Goal: pick, from 11 crystals of space group I4/mmm that contain silicon, a crystal with a linear thermal expansion coefficient at 300 K of 12 ×10⁻⁶/K within 1 ×10⁻⁶/K. The linear thermal expansion coefficient at 300 K comes from PET-OMAD-S runs in UPET, one candidate at a time. Earlier calculations supply the bulk modulus for every candidate. The table collects these values.

\begin{tabular}{lr}
\hline
candidate & bulk modulus (GPa) \\
\hline
YCo2Si2 & 148.61 \\
SrPd2Si2 & 95.36 \\
LaOs2Si2 & 137.87 \\
MoSi2 & 200.86 \\
BaZn2Si2 & 66.26 \\
LuRu2Si2 & 158.99 \\
LaNi2Si2 & 118.02 \\
SrAu2Si2 & 93.03 \\
CaRh2Si2 & 124.60 \\
LuCu2Si2 & 118.49 \\
TaSi2 & 173.07 \\
\hline
\end{tabular}

Earlier results for crystals of space group I4/mmm that contain silicon show that a higher bulk modulus mostly goes with a smaller linear thermal expansion coefficient at 300 K. This guides the choice of the next candidate.

The first candidate is LaOs2Si2, with a linear thermal expansion coefficient at 300 K of 7 ×10⁻⁶/K. To raise the value, we pick a crystal with a lower bulk modulus, SrAu2Si2 at 93.03 GPa. It gives 17 ×10⁻⁶/K. A straight line through the last two results puts the target at a bulk modulus of about 115.45 GPa. The closest remaining candidate is LaNi2Si2, at 118.02 GPa, and it gives 12 ×10⁻⁶/K. This crystal satisfies the target of 12 ×10⁻⁶/K within the tolerance, and the search closes after three runs.